## Matching a set mean nearest-neighbour distance within crystals that contain germanium

The search covers 11 crystals that contain germanium and seeks a mean nearest-neighbour distance of 1.77 Å, within 0.04 Å, using AM05 in SIESTA 5.4.2 for one candidate after another. Below, the table shows the mean atomic mass of each candidate, available beforehand.

| candidate | mean atomic mass (u) |
|---|---|
| Ge2SnO6 (C222) | 40.0 |
| Ta2Mo2Si7Ge (Imm2) | 68.6 |
| HfGeO4 (P-4m2) | 52.5 |
| TiGe2O6 (C222) | 32.1 |
| ZnGeN2 (P3m1) | 41.5 |
| Si3GeO8 (R3m) | 23.7 |
| Ni3Ge (Cu3Au type) | 62.2 |
| GeSn2S3 (P-3m1) | 67.7 |
| Sc2GeTe3Se (Imm2) | 89.2 |
| Si2Ge (Fddd) | 42.9 |
| Si5Ge (I-4m2) | 35.5 |

In earlier results for crystals that contain germanium, the mean nearest-neighbour distance is mostly larger when the mean atomic mass is higher. The candidates are chosen with this in mind. Sc2GeTe3Se comes first and gives 2.77 Å. Too high. A candidate with a lower mean atomic mass follows, namely Si2Ge at 42.9 u, and yields 2.61 Å. The result exceeds the target. The search moves to a lower mean atomic mass and takes Si3GeO8 (23.7 u), which gives 1.63 Å. A straight line through the last two results reaches the target at a mean atomic mass near 26.4 u. Nearest among those left is TiGe2O6 (32.1 u), with a result of 1.76 Å. The search ends here, after four runs, with this crystal as the answer.